At what share of N replaced by P does the volume per atom of AlN (wurtzite) reach 19.65 Å³, within 0.40 Å³? Calculations with PET-OMat-S in UPET 0.3.1 answer the question. The calculations could be run only at 0, 33.3, 66.7, 83.3 and 100 %.

The search begins at 66.7 %, which gives 16.62 Å³. The value is too low. One run cannot tell us the direction, so we try 33.3 % next. The result is 13.23 Å³.

A straight line through the last two runs reaches the target at about 97 %. The nearest available setting is 100 %, which gives 20.89 Å³. Drawing a straight line through the last two results points to about 89 %. The closest setting we can use is 83.3 %. It gives 18.67 Å³. The search ends without a match. Settings 83.3 % and 100 % are neighbours, and the target of 19.65 Å³ lies between their results. Neither result is within the tolerance, though. The closer of the two is 83.3 %, at 18.67 Å³. A straight line between them would reach the target at about 91 %.